Which of 17 crystals of four elements has a band gap of 2.45 eV, within 0.20 eV? We calculate the band gap one candidate at a time with r2SCAN+D3(BJ) in the unnamed plane-wave code. Here is the volume per atom of each candidate, taken from earlier calculations.

| candidate | structure | volume per atom (Å³) |
|---|---|---|
| Sb4Te3Se2S | Cm | 29.5 |
| KLaHf2O6 | I-42m | 13.5 |
| GaPSe2S2 | C2 | 23.9 |
| SiGeSn2O8 | P2/m | 10.2 |
| BiSbS2I2 | Pmn2_1 | 30.6 |
| LiGa2AgSe4 | I-4 | 23.6 |
| Ba2LaTaO6 | C2/m | 16.0 |
| Ba2TaAlO6 | Fm-3m | 12.6 |
| WMoSe3S | P3m1 | 19.8 |
| Sc3GaIn2N6 | R3 | 14.0 |
| HC4NCl | P-1 | 12.5 |
| PtMoSeS3 | Pm | 19.0 |
| Ca2TaAlO6 | P4/mmm | 11.4 |
| ScGaIn2N4 | I-4 | 14.0 |
| PtSn2Se2S4 | C2/m | 22.8 |
| Sr2ZrTiO6 | I4/m | 12.8 |
| Na2La2Ti3O10 | I4/mmm | 12.3 |

For crystals of four elements, those with a larger volume per atom mostly have a smaller band gap. We use this to choose the next candidate.

We start with LiGa2AgSe4, which gives 1.86 eV. Since the result is too low, the next candidate has a smaller volume per atom: WMoSe3S, at 19.8 Å³, giving 0.78 eV. The result for WMoSe3S moved away from the target, against the rule of thumb. So the volume per atom is not all that counts. We continue. Since the result is too low, the next candidate has a smaller volume per atom: Ca2TaAlO6, at 11.4 Å³, giving 2.13 eV. Below target. SiGeSn2O8 has a smaller volume per atom, 10.2 Å³, and gives 2.43 eV. That is the crystal we were after. The search ends.